# Tuning the lattice parameter b of GeSnTe2 (Pm) through the share of Te replaced by Se

The lattice parameter b of GeSnTe2 (Pm) should come to 4.388 Å, within 0.010 Å. I searched for the share of Te replaced by Se that does this, using PBE in CP2K. Keep in mind that the settings are limited to 0, 25, 50, 75 and 100 %.

The first run, at 25 %, gave 4.330 Å. The value was too low. With one point I didn't know the direction, so I tried 50 %. That gave 4.275 Å. That step made it worse. I tried 0 % on the opposite side. The result was 4.383 Å. This lies within the tolerance of the target. The search took three runs.